Screening crystals that contain fluorine for a target volume per atom

Calculations with PBEsol in Quantum ESPRESSO are made one candidate at a time to find which of 14 crystals that contain fluorine has a volume per atom of 14.798 Å³, within 0.500 Å³. The table below gives the known mean atomic mass of each candidate.

```
candidate         structure  mean atomic mass (u)
Mg4H5F3                Imm2                 13.27
CsHfF3     cubic perovskite                 73.68
Ba2TiOF6                 Cc                 45.25
SrMgF4                 R-3m                 31.32
K2NaRhF6              Fm-3m                 31.81
Cd3Br4F2             I4/mmm                 77.20
PdF3                   R-3c                 40.85
CsHClF                 Ima2                 47.09
Mg3HgF8                C2/m                 35.46
CaLiCrF6              P-31c                 23.67
MnCrN2F2               Cmm2                 28.82
BaAuTeF              P4/nmm                120.22
Mg4H7F                 Amm2                 10.27
MnNiF4               P4/nbm                 31.60
```

Earlier results for crystals that contain fluorine show that a higher mean atomic mass mostly comes with a larger volume per atom. This trend guides the choice of candidates. For CsHClF, the first candidate, the volume per atom comes out as 24.121 Å³. The value lies above the target, so Mg4H7F, whose mean atomic mass is lower at 10.27 u, is calculated next. It gives 10.208 Å³. A linear estimate based on the last two results points to a mean atomic mass of about 22.42 u, and CaLiCrF6, the nearest remaining candidate at 23.67 u, yields 12.140 Å³. Linear estimation from the last two results places the target near a mean atomic mass of 42.11 u. The closest remaining candidate is PdF3, at 40.85 u, which gives 13.337 Å³. This is below the target, so the next candidate has a higher mean atomic mass: Ba2TiOF6, with a mean atomic mass of 45.25 u. It gives 15.204 Å³. This matches the target within the tolerance, so this crystal is the one sought.